At which share of Si replaced by Ge does the lattice parameter a of SiO2 (P4_12_12) come to 4.993 Å? We accept results within 0.003 Å. The calculations use PBEsol in VASP. Only the following settings are possible for the runs: 0, 25, 50 and 75 %.

At 50 %, the first run gives 5.005 Å.

That is too high. To find out which way to go, we make a second run at 25 %. The result is 5.029 Å.

The direction of the last step was wrong. A run at 75 %, on the other side, gives 4.992 Å.

This is within the tolerance of the target, so the search ends.

An interpolation between the runs puts the exact value of 4.993 Å at about 73.1 %.